**Films that contain palladium: selection by work function**

Goal: among 11 films that contain palladium, find one with a work function of 5.43 eV, within 0.04 eV. Work function is calculated one candidate at a time with r2SCAN in VASP.

Earlier calculations supply mean nearest-neighbour distance for all candidates, listed below.

\begin{tabular}{lrrr}
\hline
candidate & crystal structure & film & mean nearest-neighbour distance (Å) \\
\hline
Ag2PdSn(100) & Pmmn & 4.7 Å & 2.71 \\
CoNiPdSi6(100) & Imm2 & 5.7 Å & 2.31 \\
Ag2Pd3Sn(010) & C2/m & 6.2 Å & 2.74 \\
PdSn4(110) & Ccce & 8.4 Å & 2.71 \\
PdGe(010) & Pnma & 7.1 Å & 2.46 \\
PdF2(001) & rutile & 5.2 Å & 1.97 \\
LiMgPdSn(110) & F-43m & 4.5 Å & 2.69 \\
Pd2As(10-10) & P-62m & 17.3 Å & 2.50 \\
Lu2Pd2Pb(100) & P4/mbm & 3.8 Å & 2.83 \\
PdTe(10-10) & NiAs type & 10.8 Å & 2.76 \\
NiPdSi2(010) & Pmn2\_1 & 16.1 Å & 2.34 \\
\hline
\end{tabular}

For films that contain palladium, a larger mean nearest-neighbour distance has mostly gone with a smaller work function in earlier results. That trend steers the selection.

Ag2PdSn(100) is run first and gives 4.28 eV.

This lies below the target. A crystal with a smaller mean nearest-neighbour distance is tried next: PdF2(001), at 1.97 Å. The result is 5.46 eV.

Match found after two runs: this is the crystal that was sought.